Finding the strain along [001] under uniaxial stress that gives SiGeO4 (Cmmm) the wanted minimum direct gap

We want to find the strain along [001] under uniaxial stress at which SiGeO4 (Cmmm) has a minimum direct gap of 5.12 eV, give or take 0.02 eV. To find it, we run HSE06@PBE in GPAW. Just so it's clear, the relaxation of the structures was done earlier, with PBEsol. We can only run the calculation at a fixed set of settings, namely -2, -1, 0, +1 and +2 %.

So first we try 0 %. That gives 4.90 eV. We're below the target, and from one run we can't see which way to go. The next run, at +1 %, gives 4.79 eV. A linear estimate from the last two points puts the target near -2.0 %. So we go to -2 %, the closest available setting, and get 5.12 eV. So the result falls within the tolerance, and the search is finished after three runs.